Choice of a crystal among films that contain scandium by minimum direct gap

Of 13 films that contain scandium, one is sought whose minimum direct gap comes to 2.03 eV, within 0.07 eV. Each candidate is calculated in turn with r2SCAN+rVV10 in the unnamed code. The following table lists the mean nearest-neighbour distance for every candidate, taken from earlier calculations.

```
candidate             crystal structure                     film  mean nearest-neighbour distance (Å)
YSc2In2N5(010)                     Imm2                    6.9 Å                                 2.27
ScIn2Cu3O6(010)                    C2/m                    4.9 Å                                 1.87
ScInN2(110)                      P4/mmm                   11.4 Å                                 2.24
ScAlN2(010)                      Pna2_1                    3.4 Å                                 1.84
Sc2Tl5Bi3Te10(11-20)                  –  11 Å, Sc at the surface                                 3.02
ScInO3(0001)                        R-3                    4.7 Å                                 2.01
Sc2GeTe3Se(010)                    Imm2                   14.5 Å                                 2.71
Y2ScGaN4(11-20)                     R3m                    6.6 Å                                 2.08
ScN(110)                    zinc blende                    8.6 Å                                 2.05
Ba3Sc2O6(101)                    I4/mmm                    4.0 Å                                 2.16
YScIn2N4(11-20)                       –    7 Å, Y at the surface                                 2.10
YScInN3(110)                       I4mm                    9.4 Å                                 2.24
ScAl2InO6(010)                   P2_1/c                   10.3 Å                                 1.84
```

For films that contain scandium, earlier results link a larger mean nearest-neighbour distance to a smaller minimum direct gap in most cases. The choice of the next candidate follows this trend.

For the first candidate, ScAlN2(010), the minimum direct gap comes out as 2.42 eV. To lower the result, a crystal with a larger mean nearest-neighbour distance is taken: ScInO3(0001) (2.01 Å). Its result is 2.59 eV. Against the rule of thumb, ScInO3(0001) moved the result away from the target. The mean nearest-neighbour distance alone does not decide the outcome. Since the value lies above the target, ScInN2(110) is chosen next for its larger mean nearest-neighbour distance of 2.24 Å. It yields 0.98 eV. A linear estimate from the last two results points to a mean nearest-neighbour distance of about 2.09 Å. The closest remaining candidate is Y2ScGaN4(11-20), at 2.08 Å, which gives 1.51 eV. This is too low, so the next candidate has a smaller mean nearest-neighbour distance: ScN(110), at 2.05 Å. It gives 2.04 eV. Its result meets the target of 2.03 eV within the tolerance, and the search among the crystals ends.